The aim was to find the biaxial strain in the (10-10) plane at which ScInO3 (R3c) attained a band gap of 3.47 eV within 0.01 eV. Calculations were performed with r2SCAN in the unnamed plane-wave code. Only the settings -1, -0.5, 0, +0.5 and +1 % were available for the calculations.

At 0 %, the initial run resulted in 3.51 eV.

The result exceeded the target. Since one run could not indicate the direction, a further run followed at +0.5 %, which gave 3.48 eV. With this value within the tolerance, the search ended.